The aim was to identify, among 10 crystals of three elements, a crystal whose effective electron mass equals 0.494 mₑ to within 0.020 mₑ. Calculations at the PBE level were run with Quantum ESPRESSO 7.5 for one candidate at a time.

For each candidate, the minimum direct gap was determined in earlier calculations. These values are listed in the following table.

<table>
<tr><th>candidate</th><th>structure</th><th>minimum direct gap (eV)</th></tr>
<tr><td>YInN2</td><td>P4/nmm</td><td>0.8</td></tr>
<tr><td>TlPbI3</td><td>cubic perovskite</td><td>1.4</td></tr>
<tr><td>La3LuO6</td><td>R-3</td><td>3.9</td></tr>
<tr><td>YAlO3</td><td>Cc</td><td>3.8</td></tr>
<tr><td>CsPbBr3</td><td>cubic perovskite</td><td>1.8</td></tr>
<tr><td>Ga7As6P</td><td>R3m</td><td>0.3</td></tr>
<tr><td>YAl5N6</td><td>P3m1</td><td>2.7</td></tr>
<tr><td>Sr2ClF3</td><td>R3m</td><td>5.8</td></tr>
<tr><td>ZnCdTe2</td><td>P3m1</td><td>0.6</td></tr>
<tr><td>K8Te3Se</td><td>Pm-3m</td><td>2.1</td></tr>
</table>

For crystals of three elements, it was found earlier that the effective electron mass is mostly larger where the minimum direct gap is larger. This trend is used in selecting candidates.

The first candidate was La3LuO6, for which an effective electron mass of 0.594 mₑ was obtained. The value exceeds the target. Accordingly, YAl5N6, whose minimum direct gap is smaller at 2.7 eV, was calculated next and yielded 0.368 mₑ. Drawing a straight line through the previous two results pointed to a minimum direct gap of about 3.4 eV. Among those left, YAlO3 (3.8 eV) was closest. Its result was 0.497 mₑ. This crystal meets the tolerance and is recorded as the result of the search, which required three runs.